Target: a mean nearest-neighbour distance of 2.1438 Å for WMoN2 (Cc), within 0.0010 Å. To get there, the biaxial strain in the (001) plane is changed and each run is calculated in VASP 6.6.1 with PBEsol. Calculations are limited to -3, -2, -1 and 0 %.

Run 1, at 0 %, yields 2.1473 Å. So far the value is too high. Known from physics: stretching a crystal usually moves its atoms apart. Next run uses −2 % and gives 2.1372 Å.

Drawing a straight line through the two latest results points to roughly −0.7 %. At −1 %, the nearest setting, the value is 2.1408 Å. No setting meets the tolerance. The target of 2.1438 Å lies between the results of −1 % and 0 %, which are neighbours, but neither is close enough. Closest is −1 %, at 2.1408 Å. A straight line between the two results reaches the target at about −0.5 %.